**Biaxial strain in the (100) plane as a route to a target density in CdP2 (Pna2_1)**

At which biaxial strain in the (100) plane does the density of CdP2 (Pna2_1) reach 4.193 g/cm³, within 0.009 g/cm³? Calculations with PBEsol in Quantum ESPRESSO 7.5 answer this. Runs can only be done at -1, 0, +1 and +2 %.

At 0 %, the first value is 4.221 g/cm³.

So far the result is too high. It is known that stretching a crystal usually lowers its density. This points to +2 % as the next setting, which gives 4.129 g/cm³.

A straight line through the last two runs reaches the target at about +0.6 %. The nearest available setting is +1 %, which gives 4.175 g/cm³.

The target of 4.193 g/cm³ falls between two neighbouring settings, 0 % and +1 %. Neither result is close enough. The closer of the two is +1 %, which gives 4.175 g/cm³. Drawing a straight line between the results, the target corresponds to about +0.6 %.